Which of 12 crystals that contain titanium has a density of 5.0 g/cm³, within 0.2 g/cm³? The density is calculated with PBEsol in Quantum ESPRESSO, one candidate at a time. Known values of mean atomic mass for all candidates:

```
candidate               mean atomic mass (u)
NaTi2BiO6 (Fm-3m)                         42
Ba2SrTi4PbO12 (I4/mmm)                    48
TiTaC2 (P-6m2)                            63
Hf3TiSi4 (Cmmm)                           87
MgTi (P4/mmm)                             36
HfTi3Si4 (P2_1/m)                         54
TiAl4Ag2Mo (P4/mmm)                       58
Hf3TiN4 (P2_1/m)                          80
TiMnS4 (P2_1/c)                           39
BaTi2PbO6 (I4mm)                          54
Zr2TiTaN4 (P4/mmm)                        58
BaMgZrTiO6 (F-43m)                        40
```

The search draws on a trend seen earlier for crystals that contain titanium: a higher mean atomic mass mostly comes with a higher density. For TiTaC2, the first candidate, the density comes out at 8.5 g/cm³. Above target, so the search moves to TiMnS4, with a lower mean atomic mass (39 u), and obtains 4.1 g/cm³. Joining the last two results by a straight line gives a mean atomic mass of roughly 44 u. Among those left, NaTi2BiO6 is nearest at 42 u. It yields 6.2 g/cm³. The result exceeds the target. Moving to a lower mean atomic mass, we take BaMgZrTiO6 (40 u), which gives 5.1 g/cm³. The search therefore ends: this is the crystal sought.